**Finding a target minimum direct gap for Al2Ga4As3P3 (P1) by varying the strain along [010] under uniaxial stress**

Using r2SCAN+D3(BJ)-ATM in the unnamed code, we calculate the minimum direct gap of Al2Ga4As3P3 (P1) at several settings of the strain along [010] under uniaxial stress, looking for the one that gives 1.799 eV within 0.004 eV. Runs are available at -3, -2, -1 and 0 % and at no other settings.

Our starting point is 0 %, which gives 1.879 eV. The value from the first run, made at the end of the range, is too high. The remaining settings all lie on one side, so -2 % comes next. It yields 1.836 eV. The straight line through our last two points crosses the target near -3.7 %. Running at -3 %, the closest setting, gives 1.797 eV. This is within the tolerance of the target, so the search ends here after three runs.

Below is the full list of runs from the steps above, kept in the order in which they were made.

| strain (%) | minimum direct gap (eV) |
|---|---|
| 0 | 1.879 |
| -2 | 1.836 |
| -3 | 1.797 |